Screening crystals with the zinc-blende structure for a crystal with a given mean nearest-neighbour distance

We search 11 crystals with the zinc-blende structure for a mean nearest-neighbour distance of 2.4422 Å, within 0.0300 Å, running PBEsol+D3(BJ) in GPAW for one candidate at a time. Here are the candidates with their known mean atomic masses:

| candidate | mean atomic mass (u) |
|---|---|
| GeC | 42.3 |
| BAs | 42.9 |
| ZnO | 40.7 |
| AlP | 29.0 |
| InAs | 94.9 |
| AlSb | 74.4 |
| ZnTe | 96.5 |
| AlAs | 51.0 |
| ZnS | 48.7 |
| MgS | 28.2 |
| CuS | 47.8 |

We choose candidates with one rule in mind: in earlier results for crystals with the zinc-blende structure, those with a higher mean atomic mass mostly had a larger mean nearest-neighbour distance. For AlSb, the first crystal calculated, the mean nearest-neighbour distance is 2.6371 Å. The value is above the target. A lower mean atomic mass is therefore sought, and AlAs (51.0 u) is calculated next, giving 2.4398 Å. This is the crystal we were looking for, so the search ends here.